At which strain along [11-20] under uniaxial stress does the mean nearest-neighbour distance of Si6GeC5 (P31m) reach 1.9344 Å? A deviation of 0.0010 Å is allowed. The runs use PET-MAD-S 1.6+D3(BJ) in UPET 0.3.1. The settings at which a calculation may be performed are restricted to -3, -1.5, 0, +1.5 and +3 %.

Start at +3 %. The result is 1.9372 Å. So far the result was too high. It is known that stretching a crystal usually moves its atoms apart. That pointed to 0 % as the next setting. The run gave 1.9303 Å.

A linear estimate puts the target near +1.8 %. The nearest setting available is +1.5 %. There the result is 1.9338 Å. This is within the tolerance. The search ends here.